At what biaxial strain in the (001) plane does the density of AlIn2N3 (Cmc2_1) reach 5.91 g/cm³, within 0.01 g/cm³? We answer this with calculations using PBE in Quantum ESPRESSO 7.5. Only the following settings are available for runs: 0, +1, +2 and +3 %.

At +1 %, the starting point, the result is 5.83 g/cm³. At this stage the value is too low. Physics helps with the next step: stretching a crystal usually lowers its density. We therefore choose 0 %, which gives 5.91 g/cm³. That is within the tolerance, and the search is complete.